The question here is at which pressure the mean nearest-neighbour distance of Li2AuSn (F-43m) reaches 2.697 Å, within 0.003 Å. We answer it with PBEsol+D3(BJ) calculations in VASP. Runs can be done at 0, 1.5, 3, 4.5 and 6 GPa, but not at any setting in between or beyond.

The first run, at 6 GPa, gives 2.683 Å.

So far the value is too low. Since pressure usually brings the atoms closer together, the next setting to try is 4.5 GPa, which gives 2.696 Å. That is close enough to the target of 2.697 Å, so the search ends after two runs.